My goal was a band gap of 5.20 eV for AlBN2 (P3m1), within 0.03 eV, by adjusting the biaxial strain in the (0001) plane. I did the calculations in VASP at the LAK level. Any run I do has to be at one of -3.6, -2.4, -1.2 and 0 %, as no other settings are possible.

My first run, at -3.6 %, gave 4.80 eV. The value from my first run was too low, and that run had used the last setting available in that direction. That left one side only, so I tried -1.2 % and got 5.20 eV. That meets the target: at -1.2 % the value is 5.20 eV. It took two runs in all.